**Searching crystals that contain gallium for a target minimum direct gap**

Using r2SCAN+rVV10 in VASP, we calculate the minimum direct gap of candidates from a set of 15 crystals that contain gallium, one at a time, until one lies within 0.1 eV of 1.5 eV. We did not relax the structures with the same method. They had already been relaxed with PBE.

Before starting, here is the mean atomic mass of every candidate, taken as known.

| candidate | mean atomic mass (u) |
|---|---|
| AlGaIn2O6 (R3) | 42 |
| Ga2HgTe4 (I-4) | 121 |
| Ga3B2P5 (R3m) | 39 |
| MgScGaO4 (R3m) | 29 |
| Sc2AlGaN4 (Cm) | 30 |
| Ga8As3P5 (Pm) | 59 |
| AlGa3InP5 (R3m) | 51 |
| LuAlGaN3 (Imm2) | 52 |
| YSc3Ga3N7 (I4mm) | 38 |
| GaIn3P4 (P-43m) | 67 |
| Ga3SbAs2 (Imm2) | 80 |
| ScGaN2 (P-4m2) | 36 |
| Ga4SbAsP2 (Cm) | 67 |
| GaInN2 (P-4m2) | 53 |
| GaAlP2 (R3m) | 40 |

For crystals that contain gallium, earlier results suggest that the mean atomic mass and the minimum direct gap move in opposite directions: a higher mean atomic mass mostly means a smaller minimum direct gap. The choice of candidate follows this rule.

We start with Ga2HgTe4, which gives 1.0 eV. To bring the result up, we choose Ga3SbAs2, whose mean atomic mass of 80 u is lower. Its result is 0.1 eV. The result for Ga3SbAs2 breaks the rule of thumb, a reminder that the mean atomic mass is not the only factor. The search continues. Since the result is too low, the next candidate should have a lower mean atomic mass. We take AlGa3InP5 (51 u) and get 1.5 eV. We found it: AlGa3InP5 comes out at 1.5 eV, within tolerance, after three runs.